For CoCu5Sn6 (P-3m1), the strain along [1-100] under uniaxial stress is varied until the transverse strain reaches −0.707 %, within 0.070 %. Each value comes from PBEsol in SIESTA 5.4.2. Runs are only possible at the settings -2, -1, +1 and +2 %.

A first run at +1 % yields −0.368 %. The current result is too high, and a crystal that is stretched in one direction usually shrinks across it. The search therefore moves to +2 % and obtains −0.697 %. This meets the target of −0.707 % within tolerance, and the search ends after two runs in total.